Among 12 silicon interstitials in crystals that contain germanium, we want one whose defect formation energy comes to 3.932 eV, within 0.030 eV. Calculations run one candidate at a time with PET-MAD-S 1.6 in UPET. From earlier calculations, the maximum shift of a host atom is already known for every candidate:

```
candidate  crystal structure                                                                       defect  max. shift of a host atom (Å)
Si3Ge5                  Pmm2                                            Si interstitial, cell of 33 atoms                            0.1
SiGeO4                C222_1                                            Si interstitial, cell of 25 atoms                            0.9
Si4Ge                   Imm2                                            Si interstitial, cell of 31 atoms                            0.1
SiGe                      Cm                                            Si interstitial, cell of 37 atoms                            0.2
SiGe5                   Imm2  Si interstitial, −0.75% biaxial strain in the (001) plane, cell of 55 atoms                            0.1
Si3Ge                   Cmcm                                            Si interstitial, cell of 33 atoms                            0.1
SiGe2Sn                P-4m2                                            Si interstitial, cell of 33 atoms                            0.1
Si5GeSn2               P-42m                                            Si interstitial, cell of 33 atoms                            0.1
Si4GeC3                P-43m                                            Si interstitial, cell of 65 atoms                            1.9
Si2GeSn                  R3m                                            Si interstitial, cell of 29 atoms                            0.7
Pt4Si3Ge              Pmc2_1                                            Si interstitial, cell of 33 atoms                            1.7
SiGeS4                   I-4                                            Si interstitial, cell of 31 atoms                            1.8
```

In earlier results for silicon interstitials in crystals that contain germanium, the ones whose maximum shift of a host atom is larger mostly have a defect formation energy that is lower, so the maximum shift of a host atom is a useful guide here. To start, we calculate the Si interstitial in Si4GeC3 and get 3.539 eV. Below the target. The Si interstitial in SiGeO4 has a smaller maximum shift of a host atom, 0.9 Å, and gives 3.201 eV. The result for the Si interstitial in SiGeO4 moved away from the target, against the rule of thumb, so the maximum shift of a host atom is clearly not all that counts. We carry on with the search. Being too low, this points towards a smaller maximum shift of a host atom. The candidate the Si interstitial in Si3Ge5, with a maximum shift of a host atom of 0.1 Å, gives 3.940 eV. This is the crystal we were looking for, so the search stops here.